### Looking through crystals that contain phosphorus for the target band gap

Which of 9 crystals that contain phosphorus reaches a band gap of 4.968 eV, within 0.090 eV? We compute candidates one by one using PBE in Quantum ESPRESSO. Before these calculations, another method, PBEsol, relaxes the crystal structures. The mean atomic mass is already known for every candidate:

| candidate | structure | mean atomic mass (u) |
|---|---|---|
| AlGaP2O8 | C2 | 24 |
| Na3PS4 | I-43m | 29 |
| Ga2PN | P3m1 | 46 |
| GaAlP2 | P-4m2 | 40 |
| AlSbPN | R3m | 48 |
| Ga2B2PN3 | P3m1 | 29 |
| YOs4P12 | Im-3 | 72 |
| NaSnP | P6_3mc | 58 |
| Ge2PNO | Cc | 41 |

For crystals that contain phosphorus, earlier results link a higher mean atomic mass to a smaller band gap in most cases. That guides which candidate comes next.

Starting candidate Ge2PNO. Result: 2.273 eV. Too low. We pick AlGaP2O8 with a lower mean atomic mass of 24 u and obtain 5.021 eV. This crystal fits 4.968 eV, so the search closes after two runs.